The task here is to find the strain along [0001] under uniaxial stress at which ZnBeTeSe (R3m) has a phonon-limited hole mobility at 300 K along the stress of 90 cm²/(V s), allowing 1 cm²/(V s) either way. The calculations use PBEsol in Quantum ESPRESSO. Mobilities combine HSE06 bands (VASP) with GGA electron–phonon couplings (Quantum ESPRESSO). For this question, I am limited to 0, +1, +2 and +3 %.

The first run, at 0 %, gives 94 cm²/(V s). At the extreme setting I started from, the result was too high. With just one direction left open, +1 % is next, and it gives 90 cm²/(V s). This is within the tolerance, so the search ends here.